## Screening crystals with the zinc-blende structure for a target lattice parameter a

Among 11 crystals with the zinc-blende structure, we want one with a lattice parameter a of 6.589 Å, accepting a deviation of up to 0.070 Å. The candidates are run one by one with HSE06 in VASP.

The mean atomic mass is already known for each candidate and is listed in the table below.

| candidate | mean atomic mass (u) |
|---|---|
| HgTe | 164.1 |
| BP | 20.9 |
| BeSe | 44.0 |
| AgCl | 71.7 |
| CuI | 95.2 |
| NiO | 37.3 |
| CuCl | 49.5 |
| InP | 72.9 |
| CdS | 72.2 |
| CdSe | 95.7 |
| PtSe | 137.0 |

Earlier results for crystals with the zinc-blende structure show that those with a higher mean atomic mass mostly have a larger lattice parameter a. We use this to guide the choice of candidates.

1. The search begins with BeSe, with a lattice parameter a of 5.145 Å.
2. The target lies higher, so we went to a crystal with a higher mean atomic mass: PtSe, at 137.0 u, which gives 5.623 Å.
3. Too low. We therefore moved to a higher mean atomic mass and took HgTe, with 164.1 u. It yields 6.584 Å.

This crystal is the one we were looking for, so the search stops here.